For SnO (single layer), the share of O replaced by S is sought that brings the mean nearest-neighbour distance to 2.565 Å, within 0.020 Å, using PBEsol calculations in VASP. The accessible settings are limited to 25, 50, 75 and 100 %.

A first calculation at 50 % returns 2.261 Å. Below the target, and with one run the way to go is unclear. The run at 75 % gives 2.348 Å.

Still short of the target after a step in the right direction. Going on to 100 % gives 2.559 Å. The result lies close enough to 2.565 Å, within the tolerance, and the search is complete.